Calculations in the unnamed code with PBE give the density of states near the Fermi level of one candidate at a time. The search covers 10 films with (010) faces that contain silicon. The target is 0.396 states/eV per atom, within 0.010 states/eV per atom. The mean nearest-neighbour distance of every candidate is known from earlier calculations. Here they are.

| candidate | crystal structure | film | mean nearest-neighbour distance (Å) |
|---|---|---|---|
| Ni3PdSi4(010) | P2_1/m | 8.5 Å | 2.28 |
| TiVSi4(010) | Amm2 | 3.5 Å | 2.45 |
| Ni2PtIrSi4(010) | – | 12 Å, Pt at the surface | 2.34 |
| TiWSi2(010) | – | 8 Å, W at the surface | 2.64 |
| W2MoSi4Ge2(010) | Imm2 | 19.6 Å | 2.60 |
| Si3Ge4SnPbC(010) | Cm | 5.8 Å | 2.30 |
| Si3Ge3Sn2C2(010) | Cm | 7.5 Å | 2.09 |
| Si6Ge2SnC3(010) | Cm | 5.4 Å | 2.02 |
| ZrTiSi2(010) | Pmn2_1 | 13.5 Å | 2.52 |
| WMoSi2Ge2(010) | Cm | 8.2 Å | 2.59 |

We can use a trend here. Earlier results for films with (010) faces that contain silicon show that the density of states near the Fermi level is mostly higher where the mean nearest-neighbour distance is larger. This points to the next candidate.

1. Candidate one is Si3Ge4SnPbC(010). Its calculated density of states near the Fermi level is 0.422 states/eV per atom.
2. The value is above the target. Next is Si3Ge3Sn2C2(010), with a smaller mean nearest-neighbour distance of 2.09 Å. It gives 0.166 states/eV per atom.
3. Linear estimate: mean nearest-neighbour distance near 2.28 Å. Of the remaining crystals, Ni3PdSi4(010) is closest (2.28 Å). The calculation gives 0.390 states/eV per atom.

The search ends with Ni3PdSi4(010). Its value of 0.390 states/eV per atom lies within the tolerance. Total: three runs.